The task is to find, among 12 crystals that contain aluminium, one whose formation energy is -0.22 eV/atom within 0.04 eV/atom. The formation energy comes from r2SCAN calculations in VASP, run for one candidate at a time.

The table lists the mean nearest-neighbour distance for each candidate, as obtained in earlier calculations.

```
candidate,structure,mean nearest-neighbour distance (Å)
AlRu2Mo,Heusler,2.634
TiAl6Ru3,Amm2,2.567
Y2AlIn3N6,Cm,2.182
Al2Ga4PN5,P3m1,1.957
Al5BO,C2,1.966
TaNb2Al2W3,C2,2.604
Al2Ga3Sb5,C2,2.662
AlIn3Sb2P2,R3m,2.620
Sc2AlInN4,I-4m2,2.136
Al3Ni2Cu3,C2/m,2.408
AlGaSbP,Cm,2.451
YAl2GaO6,R3,1.933
```

Among crystals that contain aluminium, a larger mean nearest-neighbour distance has mostly gone with a higher formation energy in earlier results, so the next candidate is chosen accordingly.

1. I started with Al5BO and got a formation energy of -0.45 eV/atom.
2. Since the value falls short, a candidate with a larger mean nearest-neighbour distance comes next. That is Sc2AlInN4 (2.136 Å), which gives -1.32 eV/atom.
3. Sc2AlInN4 broke the rule of thumb and moved the result away from the target, so more than the mean nearest-neighbour distance is involved. The search continues. To bring the value up, the next candidate has a larger mean nearest-neighbour distance: TiAl6Ru3 (2.567 Å). The result is -0.62 eV/atom.
4. To bring the value up, the next candidate has a larger mean nearest-neighbour distance: Al2Ga3Sb5 (2.662 Å). The result is -0.24 eV/atom.

The value is acceptably close to -0.22 eV/atom, which makes this crystal the answer.